An effective electron mass of 0.26 mₑ, within 0.05 mₑ, is sought among 12 crystals that contain scandium. Candidates are calculated one after another with TPSS in VASP 6.6.1. The crystal structures had been relaxed with r2SCAN before these calculations.

Earlier calculations provide the minimum direct gap of all candidates. They are collected in the table below.

```
candidate    structure  minimum direct gap (eV)
YScIn2N4         I-4m2                     1.32
ScGe3H3S6          R3m                     1.40
YSc2InN4          Cmmm                     0.81
KScZr2O6          Amm2                     3.88
ScGe3H3O6          R3m                     2.40
ScAl5N6           P3m1                     3.05
ScAlIn2N4        I-4m2                     1.21
ScGa5N6           P3m1                     2.01
Sc3Al3Ga2P8       Cmm2                     0.97
KScSn2O6          Amm2                     2.39
Sc2Al3InN6          Cm                     2.07
ScAlO3            C2/c                     4.14
```

The search was guided by earlier results for crystals that contain scandium. In these, the effective electron mass is mostly larger where the minimum direct gap is larger. The search begins with ScAlO3, which gives 2.20 mₑ. This exceeds the target. YSc2InN4 is chosen next, since its minimum direct gap of 0.81 eV is smaller. The result is 0.30 mₑ. This crystal is the one sought. The search needed two runs in total.